This section looks for the pressure that brings the volume per atom of TaNb2N3 (P-3m1) to 10.726 Å³ within 0.020 Å³. Each run is a PBE calculation in VASP. Runs can only be done at the following settings: 0, 2.5, 5, 7.5 and 10 GPa.

Our starting point is 0 GPa, with a result of 10.801 Å³. It helps to remember that pressure lowers the volume per atom. Our value is too high, so 5 GPa is the next setting on the right side, and it gives 10.635 Å³.

Drawing a straight line through the last two results, the target lies near 2.3 GPa. The nearest available setting, 2.5 GPa, gives 10.716 Å³. This value is close enough to the target, and we stop after three runs.

Below is the full list of runs, kept in the order in which they were made.

\begin{tabular}{lr}
\hline
pressure (GPa) & volume per atom (Å³) \\
\hline
0 & 10.801 \\
5 & 10.635 \\
2.5 & 10.716 \\
\hline
\end{tabular}